# Search for a specified Debye temperature in crystals that contain tin

The aim is to find, among 12 crystals that contain tin, one whose Debye temperature equals 331 K within 6 K. Candidates are calculated one at a time with LDA, using SIESTA.

Earlier calculations provide the volume per atom of each candidate, listed as follows.

| candidate | structure | volume per atom (Å³) |
|---|---|---|
| Sn3Te2Se | P-3m1 | 29.376 |
| ZnSnAs2 | R3m | 24.822 |
| CdSnO3 | R32 | 12.644 |
| Tl4SnS4 | P-43m | 27.503 |
| SiSn | P6_3mc | 26.567 |
| SiGeSn2O8 | I-4m2 | 11.045 |
| SnSiO4 | F-43m | 22.390 |
| SiSn | wurtzite | 26.658 |
| Si2GeSn | P-4m2 | 23.764 |
| Li2CuSn | F-43m | 14.533 |
| GeSn | Pmma | 28.396 |
| SnS2 | Fd-3m | 22.541 |

Among crystals that contain tin, a larger volume per atom mostly goes with a lower Debye temperature, according to earlier results. The search uses this trend. We start with Si2GeSn, which gives 380 K. Being above the target, the result calls for a larger volume per atom. The next candidate, SiSn (wurtzite) at 26.658 Å³, gives 321 K. Linear estimation from the last two results points to a volume per atom of about 26.167 Å³. We take SiSn (P6_3mc), whose volume per atom of 26.567 Å³ is the closest available, and obtain 327 K. It is the crystal that was looked for, and the search ends here.